Task: find the strain along [1-100] under uniaxial stress at which the uniaxial stress of KScO2 (R-3m) reached 5.3 GPa, within 0.6 GPa. Calculations were run with PET-MAD-S 1.6 in UPET 0.3.1. Only the settings -3, -1.5, +1.5 and +3 % were available for runs.

First run at -3 %: -6.2 GPa. Result too low. Because more stretching needs more tensile stress, the search moved to -1.5 %, which returned -3.0 GPa.

The last two results, joined by a straight line, put the target near +2.4 %. The next run was at +3 %, the closest available, and gave 5.7 GPa. That met the target within the tolerance. The search was closed after three runs.

The runs were as follows, in the order they were done.

```
strain (%)	uniaxial stress (GPa)
-3	-6.2
-1.5	-3.0
3	5.7
```